The aim is to find the pressure at which LiAlSn2P4 (I-4) has a density of 3.71 g/cm³, to within 0.02 g/cm³. Each run uses PBE+D3(BJ) in VASP 6.6.1. No setting other than 0, 1.5, 3 and 6 GPa is available for a run.

The search begins at 0 GPa, which gives 3.64 g/cm³.

It is established that pressure raises the density. With the value so far too low, the search continues at 3 GPa. The result is 3.80 g/cm³.

The last two runs, joined by a straight line, meet the target near 1.3 GPa. Of the available settings, 1.5 GPa is closest. It gives 3.72 g/cm³.

At 1.5 GPa, with 3.72 g/cm³, the target of 3.71 g/cm³ is met after three runs.

The following table summarises each run in turn, from first to last.

| pressure (GPa) | density (g/cm³) |
|---|---|
| 0 | 3.64 |
| 3 | 3.80 |
| 1.5 | 3.72 |